Among 9 crystals that contain oxygen, you look for a minimum direct gap of 4.7 eV, with a tolerance of 0.1 eV. The calculations run one by one in the unnamed plane-wave code with HSE12s.

We start from known values. The next table gives the mean nearest-neighbour distance of each candidate from earlier work.

| candidate | mean nearest-neighbour distance (Å) |
|---|---|
| AlGaAu2O4 (R-3m) | 1.984 |
| Al4CN2O (I-42m) | 1.898 |
| AlGaAg2O4 (R-3m) | 1.985 |
| SrCd2O3 (Cmmm) | 2.221 |
| Ga4CN2O (I-42m) | 1.946 |
| GeO2 (rutile) | 1.861 |
| AlGaCu2O4 (R-3m) | 1.874 |
| SrZn2O3 (Cmmm) | 2.042 |
| BaZn3O4 (Cmmm) | 2.084 |

Among crystals that contain oxygen, those with a larger mean nearest-neighbour distance mostly have a smaller minimum direct gap in earlier results, and this guides our choice.

You start with SrZn2O3, which gives 2.9 eV. That is too low, so the next candidate has a smaller mean nearest-neighbour distance: GeO2, with 1.861 Å. It gives 4.7 eV. The value is close enough to 4.7 eV, so this crystal is the answer.